We are looking for a crystal among 10 sheets that contain chlorine whose ionisation energy is 6.2 eV to within 0.1 eV. The ionisation energy is calculated for one candidate after another, using PBE+D3(BJ) in GPAW 26.7.0. For each candidate, the band gap is known from previous calculations. These values are collected here.

| candidate | form | band gap (eV) |
|---|---|---|
| HfNCl | 2 layers | 2.161 |
| NaNbCl6 | 2 layers | 2.274 |
| Re3S4Cl | 2 layers | 1.373 |
| MgCdCl4 | 3 layers | 4.009 |
| LiGaCl4 | 2 layers | 3.198 |
| Bi2BrClO2 | single layer | 2.562 |
| AlAgCl4 | 3 layers | 2.956 |
| Al2PCl | single layer | 0.675 |
| TiRhCl6 | 2 layers | 0.179 |
| Ga2Te2ICl | 2 layers | 1.626 |

Earlier results for sheets that contain chlorine show that those with a larger band gap mostly have a higher ionisation energy. We used this to guide our choice of candidates.

The first candidate is MgCdCl4, and its ionisation energy comes out as 7.9 eV. Since we are above the target, we look for a smaller band gap. For Ga2Te2ICl it is 1.626 eV, and the result is 5.7 eV. If the result changes linearly with the band gap through the last two points, the target lies at about 2.168 eV. We therefore take HfNCl, whose band gap of 2.161 eV is the closest left, and get 6.2 eV. This is the crystal we were looking for, so the search ends here after three runs.